**Searching crystals of space group P2_1/c for a target minimum optical phonon frequency**

The target is a minimum optical phonon frequency of 55 cm⁻¹, with a tolerance of 5 cm⁻¹. We compute candidates from 8 crystals of space group P2_1/c one after the other, using PET-OMAD-S in UPET 0.3.1. The mean atomic mass is already known for every candidate. The table lists it:

| candidate | mean atomic mass (u) |
|---|---|
| CaMgTe4 | 95.8 |
| CdP4 | 47.3 |
| RuP4 | 45.0 |
| MgBeS4 | 26.9 |
| FeAsS | 54.3 |
| Pt2SiGe | 122.7 |
| PdSeS | 72.5 |
| PdPtTe4 | 135.3 |

Among crystals of space group P2_1/c, a higher mean atomic mass has mostly gone together with a lower minimum optical phonon frequency in earlier results, and the search makes use of this.

The first candidate is Pt2SiGe, and its minimum optical phonon frequency comes out as 11 cm⁻¹. This is too low, so we take a crystal with a lower mean atomic mass next: CaMgTe4, whose mean atomic mass is 95.8 u. It gives 15 cm⁻¹. Too low. Next comes PdSeS, with a lower mean atomic mass of 72.5 u. We obtain 22 cm⁻¹. To raise the result, we pick FeAsS, whose mean atomic mass is lower at 54.3 u. The calculation gives 140 cm⁻¹. The search ends here without a match. The results so far and the search rule place the wanted mean atomic mass between 54.3 u and 72.5 u, but none of the untried candidates falls in that range. The closest value comes from PdSeS, at 22 cm⁻¹.